Crystals that contain barium: looking for a given elastic constant C13

We are looking for a crystal among 12 crystals that contain barium whose elastic constant C13 is 94.6 GPa, give or take 3.0 GPa. Each candidate is calculated separately with SevenNet-0 in SevenNet 0.13.0. Earlier calculations give the volume per atom for each of the candidates, as listed below.

```
candidate,structure,volume per atom (Å³)
Ba2Zr3PbO9,P4/mmm,15.237
Ba3Mg2HgB3O9F3,R3,14.700
Ba4BiSb,I4mm,45.058
Ba2TiRuO6,P4/mmm,13.260
BaTaSbO6,P312,16.285
BaSrIrO4,I4mm,15.115
BaNaTa2O6,P4/mmm,13.423
Ba3Zr2O7,I4/mmm,16.662
BaHfSO2,P4/mmm,18.208
Ba2TiPbO6,P4mm,15.084
BaCaV2O6,P4/mmm,12.121
BaTiO2,R3m,18.537
```

Within crystals that contain barium, earlier results link the two properties. Crystals with a larger volume per atom mostly have a lower elastic constant C13, and we pick the next candidate with this in mind. First we calculate BaSrIrO4 and get 78.9 GPa. That is too low, so we move to a crystal with a smaller volume per atom: BaCaV2O6, at 12.121 Å³. It gives 132.3 GPa. Fitting a straight line to the last two results gives a volume per atom of about 14.235 Å³. The best match left is Ba3Mg2HgB3O9F3 (14.700 Å³), which comes out at 45.9 GPa. The last two results give a linear estimate of about 13.246 Å³ for the volume per atom. Of the crystals still left, Ba2TiRuO6 is closest at 13.260 Å³. Its result is 110.5 GPa. That is too high, so we move to a crystal with a larger volume per atom: BaNaTa2O6, at 13.423 Å³. It gives 96.0 GPa. This is the crystal we were looking for, so the search stops here.